Picking out a crystal with the right maximum gap near the Fermi level from point defects in crystals that contain gallium

The task is to pick, from 14 point defects in crystals that contain gallium, a crystal whose maximum gap near the Fermi level is 2.2 eV, give or take 0.1 eV. Each candidate is calculated in turn with r2SCAN, using the unnamed code. For each candidate, the distance to the site's neighbours is already known from earlier calculations. The table that follows lists them.

| candidate | crystal structure | defect | mean distance to neighbours (Å) |
|---|---|---|---|
| AlGaIn2Sb3As | Cm | Sn-doped, cell of 32 atoms | 2.795 |
| AlGa2InSb4 | Pmm2 | 12.5% Ge | 2.560 |
| GaCuW2O8 | P2 | 6.25% N | 1.919 |
| GaAgSe2 | I-42d | Cd-doped, cell of 40 atoms | 2.622 |
| AlGaO3 | R3c | 12.5% Si | 1.824 |
| SrAlGaS4 | P4/nbm | Hg-doped, cell of 28 atoms | 2.501 |
| AlGa3In2As6 | P3m1 | Mg-doped, cell of 48 atoms | 2.561 |
| Al2Ga2InSb5 | R3m | Sn-doped, cell of 40 atoms | 2.643 |
| GaIn3Te4 | I-42m | Al-doped, cell of 32 atoms | 2.653 |
| Ga2S3 | P6_1 | Pb-doped, cell of 30 atoms | 2.693 |
| AlGaIn2O6 | P-6m2 | Ge-doped, cell of 40 atoms | 1.961 |
| Sr6AlGaN6 | P-6 | O-doped, cell of 28 atoms | 1.928 |
| Al3GaIn2N6 | P3m1 | Si-doped, cell of 36 atoms | 2.400 |
| Al2Ga3InN6 | Cm | 25% Mn | 1.993 |

Among point defects in crystals that contain gallium, a larger distance to the site's neighbours mostly goes together with a smaller maximum gap near the Fermi level, as earlier results show. This gives us a useful hint for choosing the next candidate.

The first candidate is Al-doped GaIn3Te4. Its maximum gap near the Fermi level comes out as 0.2 eV. Too low, so next comes Ge-doped AlGaIn2O6 with a smaller distance to the site's neighbours of 1.961 Å, giving 2.2 eV. This falls within the tolerance, so the search is complete after two runs, and this crystal is our answer.